### A search among crystals that contain aluminium for a chosen formation energy

This search aimed to find, among 12 crystals that contain aluminium, one whose formation energy came within 0.030 eV/atom of -0.379 eV/atom. Each candidate was calculated in turn with PBEsol using GPAW.

For each candidate, the mean nearest-neighbour distance from earlier calculations is collected in the table below.

| candidate | structure | mean nearest-neighbour distance (Å) |
|---|---|---|
| YMn2Al3 | P6/mmm | 2.631 |
| Al3Ag | Cu3Au type | 2.855 |
| Al6Co2RhRu3 | Cmmm | 2.524 |
| AlAgPtRu | F-43m | 2.668 |
| LiAl3 | Cu3Au type | 2.835 |
| AlAs | Cmcm | 2.620 |
| Al4CoOs3 | Im-3m | 2.568 |
| AlGaSbAs | C2/m | 2.728 |
| La2AlRuO6 | P4/mmm | 2.061 |
| HfAl2W3C2 | P3m1 | 2.290 |
| Al2CuAg | P3m1 | 2.628 |
| AlCuAgPt | Pmmm | 2.641 |

The choice was guided by earlier results for crystals that contain aluminium, in which a larger mean nearest-neighbour distance mostly went with a higher formation energy.

The search began with Al3Ag, which gave 0.020 eV/atom. To bring the value down, the search moved to a smaller mean nearest-neighbour distance: AlAgPtRu, with 2.668 Å, gave -0.143 eV/atom. The result was too high. A candidate with a smaller mean nearest-neighbour distance was therefore chosen, AlAs at 2.620 Å, and it gave -0.233 eV/atom. The last two results, joined by a straight line, pointed to a mean nearest-neighbour distance of about 2.542 Å. The nearest remaining candidate, Al6Co2RhRu3 with 2.524 Å, gave -0.704 eV/atom. A straight line through the last two results placed the target at a mean nearest-neighbour distance of about 2.590 Å. Of the remaining candidates, Al4CoOs3 came nearest, with 2.568 Å, and gave -0.385 eV/atom. It was thus the crystal the search had aimed at, and no further candidates were examined.